The task is to find the biaxial strain in the (001) plane at which the minimum optical phonon frequency of AmO2 (fluorite) reaches 327.09 cm⁻¹, within 1.00 cm⁻¹. r2SCAN calculations in VASP 6.6.1 provide the answer. The available runs cover 0, +0.75, +1.5 and +2.25 % and no settings in between.

We start at 0 % and obtain 343.13 cm⁻¹. The search opens at the extreme end of the range, and the result there is too high. That leaves settings on one side only. We run +0.75 % next and obtain 335.27 cm⁻¹.

The straight line through the two latest runs hits the target at about +1.53 %. We take +1.5 %, the nearest setting, and obtain 327.04 cm⁻¹. That result meets the tolerance, and the search ends after three runs.